The question is which of 12 crystals of space group R3 has a minimum optical phonon frequency of 48.05 cm⁻¹, within 3.00 cm⁻¹. It is answered by calculating the minimum optical phonon frequency of the candidates one by one, with MACE-MPA-0 in MACE. The table below gives the bulk modulus for each candidate, as obtained in earlier calculations.

| candidate | bulk modulus (GPa) |
|---|---|
| Li2VOsO6 | 127.25 |
| Li2VBiO6 | 72.30 |
| Zr3Ge3N8 | 112.57 |
| Li2TaSbO6 | 123.18 |
| Al3GaSe6 | 66.06 |
| Zr3Si3N8 | 128.19 |
| Zr3Sn3N8 | 95.44 |
| InCuSi2O6 | 165.45 |
| Y2GaInO6 | 148.11 |
| Pt3PO4F3 | 27.17 |
| Ti2AgSbO6 | 35.69 |
| Sc2TiInO6 | 156.45 |

Earlier results for crystals of space group R3 show that those with a higher bulk modulus mostly have a higher minimum optical phonon frequency. This is used to guide the choice of the next candidate.

The search is started with Sc2TiInO6. Its minimum optical phonon frequency comes out as 141.84 cm⁻¹. A lower bulk modulus should bring the value down, so Pt3PO4F3 is chosen, with 27.17 GPa. Its result is 46.22 cm⁻¹. This crystal is therefore the one that was looked for, and the search is complete.